Finding the pressure that gives BeSO4 (I-4) a set bulk modulus

Target: a bulk modulus of 47.1 GPa for BeSO4 (I-4), within 4.0 GPa. Calculations with PBEsol in Quantum ESPRESSO 7.5 search over pressure. Runs can be made at 0, 4, 8, 12 and 16 GPa and at no other settings.

At 16 GPa, the result is 106.5 GPa. The first run used the extreme setting and gave a value that is too high, so only settings on one side remain. The next is 8 GPa, which gives 66.8 GPa. The last two runs, joined by a straight line, point to about 4.0 GPa. 4 GPa is the closest available and gives 48.5 GPa. The result lies within tolerance, and the search is complete after three runs.